This search fixes the pressure for which MgSnS2 (P4/nmm) reaches a volume per atom of 22.099 Å³, give or take 0.200 Å³. Calculations: r2SCAN+rVV10, the unnamed code. The only settings we can calculate are 0, 2, 4 and 6 GPa.

We begin with 0 GPa, which yields 25.957 Å³. The value so far is too high. Since pressure lowers the volume per atom, the next run moves to 2 GPa, which gives 23.702 Å³.

The linear estimate from the last two runs points to 3.4 GPa. We run at 4 GPa, the closest setting we have, and get 22.134 Å³. This meets the target of 22.099 Å³, so no further runs are needed.